What we want is the pressure at which Hf (hcp) has a volume per atom of 21.722 Å³, give or take 0.040 Å³. To find it, we run PBE calculations in GPAW. The runs available to us cover 0, 1.5, 3 and 4.5 GPa, and nothing in between.

At 0 GPa, the first calculation comes out at 22.571 Å³. We are too high at this point. The physics helps here: pressure lowers the volume per atom. So we move to 1.5 GPa, and that gives 22.274 Å³. A straight line through the last two runs hits the target at about 4.3 GPa. The nearest available setting is 4.5 GPa, and there we get 21.722 Å³. So we are within the tolerance of the target and can stop here.